The task is to find the strain along [100] under uniaxial stress at which the band gap of Ga2AsP (Cmm2) reaches 1.00 eV, within 0.01 eV, using PBEsol calculations in VASP 6.6.1. Only the settings -3, -2, -1 and 0 % were available for the runs.

The search begins at 0 %, with a result of 1.07 eV. With the first setting already at the limit of the range and its result too high, every remaining candidate lies on one side. Next in line is −1 %, with a result of 1.05 eV. From a linear estimate through the last two runs, the target lies near −3.5 %, so the next run is at −3 %, the closest setting available. It gives 0.89 eV. According to a straight line through the two latest runs, the target should be met near −1.6 %. The nearest setting, −2 %, gives 1.00 eV. This is within the tolerance, and the search ends after four runs.